The question is which share of As replaced by P gives Al2Ga2InAs5 (Cm) a transverse speed of sound of 2.846 km/s, to within 0.070 km/s, and it is answered by MACE-MPA-0 calculations in MACE. Calculations are available only at 20, 60, 80 and 100 %, so the answer has to be chosen from among these settings.

We begin at 20 % and obtain 2.707 km/s. We started at one end of the available settings, and the value there is too low. Only the settings on the opposite side can help, so the next run uses 60 % and yields 3.079 km/s. Since no further setting lies between 20 % and 60 %, and neither of their results is within the tolerance of the target, no setting satisfies the condition. The closest is 20 %, which gives 2.707 km/s. Linear interpolation between the two results suggests that 2.846 km/s would be met at about 35 %.